The aim is to find, among 11 crystals of space group I4/mmm that contain nickel, one with a basal-plane product of resistivity and mean free path of 12.3 ×10⁻¹⁶ Ω m² to within 0.4 ×10⁻¹⁶ Ω m². Candidates are calculated one after another using PBE in VASP 6.6.1. Known from earlier calculations, the volume per atom of the candidates is as follows.

```
candidate  volume per atom (Å³)
YNi2P2                    14.15
NbNi3                     12.38
Mn2NiPt                   13.91
Fe2CoNi2                  11.39
LuGa2Ni2C                 14.97
LaNi2B2C                  11.77
Al3Ni                     14.26
Ni2Pt                     12.63
Ni3Cu                     11.12
LaNi2P2                   15.51
LuNi2P2C                  13.26
```

Previous results show a trend within crystals of space group I4/mmm that contain nickel: a larger volume per atom mostly goes with a larger basal-plane product of resistivity and mean free path. The search uses this to choose.

1. As a starting point, LuGa2Ni2C is calculated, giving a basal-plane product of resistivity and mean free path of 15.8 ×10⁻¹⁶ Ω m².
2. Because the last result is too high, Mn2NiPt is chosen next for its smaller volume per atom, 13.91 Å³. It yields 15.0 ×10⁻¹⁶ Ω m².
3. The value is above the target. Moving to a smaller volume per atom, the search turns to Ni2Pt (12.63 Å³), which gives 4.7 ×10⁻¹⁶ Ω m².
4. A linear estimate puts the target at a volume per atom of about 13.57 Å³. Of the remaining crystals, LuNi2P2C is nearest, at 13.26 Å³, and it yields 11.5 ×10⁻¹⁶ Ω m².

The search ended without a match. Based on the results gathered and the rule that guided the search, the wanted crystal was expected to have a volume per atom between 13.26 Å³ and 13.91 Å³, yet none of the untried candidates fell within that range. The closest result was that of LuNi2P2C, at 11.5 ×10⁻¹⁶ Ω m².